For ZnCd3S4 (Cm), the question is which strain along [100] under uniaxial stress yields a uniaxial stress of 1.146 GPa within 0.200 GPa. Calculations with Stillinger-Weber, carried out in LAMMPS 22 Jul 2025, provide the answer. It should be kept in mind that the calculations were restricted to -2.4, -1.2, +1.2 and +2.4 %.

At −2.4 %, the initial run returns −2.289 GPa. The current value is too low, and the physics offers a clear guide here: more stretching needs more tensile stress. Following this, the search turns to −1.2 %, where the value is −1.158 GPa. From a linear estimate based on the last two runs, the target should lie near +1.2 %. A run at the nearest available setting, +1.2 %, gives 1.192 GPa. This meets the target of 1.146 GPa within the tolerance, which concludes the search after three runs.